# Finding the biaxial strain in the (0001) plane that gives HfReSe2S2 (P3m1) a chosen density of states near the Fermi level

The aim here is to find the biaxial strain in the (0001) plane that gives HfReSe2S2 (P3m1) a density of states near the Fermi level of 0.573 states/eV per atom, within 0.004 states/eV per atom. All runs use rev-vdW-DF2, in CP2K. Values can be obtained at -1.5, 0, +1.5 and +3 %, but not in between.

Starting at 0 %, the value is 0.528 states/eV per atom. This is below the target. A second run, at +3 %, is needed to find the direction. It gives 0.488 states/eV per atom.

This step went in the wrong direction. A run on the other side, at -1.5 %, gives 0.571 states/eV per atom. That is within the tolerance, so no further run is needed.